Finding the biaxial strain in the (0001) plane at which SrAlGeH (P3m1) reached the Debye temperature we wanted

The question was at which biaxial strain in the (0001) plane the Debye temperature of SrAlGeH (P3m1) would reach 395.6 K, within 0.9 K, and we answered it with PBEsol calculations in Quantum ESPRESSO. Only the settings -1, 0, +1 and +2 % are admissible for the calculations.

Our first try was at 0 %, which came out at 393.3 K.

The value so far was too low. One point could not tell us the direction, so a second run at +2 % was needed, and it gave 381.6 K.

That was the wrong way. The next run was at -1 %, on the opposite side, and came out at 397.6 K.

We had bracketed 395.6 K between the neighbouring settings -1 % and 0 %, but both results missed it by more than the tolerance. -1 % was the closer, with 397.6 K. If we drew a straight line between the two, it met the target at around -0.5 %.

The table below lists every run described above, in the order they were made.

| strain (%) | elastic Debye temperature (K) |
|---|---|
| 0 | 393.3 |
| 2 | 381.6 |
| -1 | 397.6 |